### Finding the biaxial strain in the (001) plane that gives AlBN2 (P-4m2) a chosen mean nearest-neighbour distance

At which biaxial strain in the (001) plane does the mean nearest-neighbour distance of AlBN2 (P-4m2) reach 1.6737 Å, within 0.0020 Å? This is answered by calculations with r2SCAN in VASP. The possible settings for a run are limited to -3.6, -2.4, -1.2 and 0 %, so the answer has to be found among these values.

The first run, at −1.2 %, gives 1.6853 Å. So far the result is too high. It is known that stretching a crystal usually moves its atoms apart. The search therefore continues with −3.6 %, and the calculation returns 1.6647 Å.

The last two runs, joined by a straight line, point to roughly −2.6 %. The closest setting that can be used is −2.4 %, and it yields 1.6750 Å. The result lies close enough to the target of 1.6737 Å, and the search stops after three runs.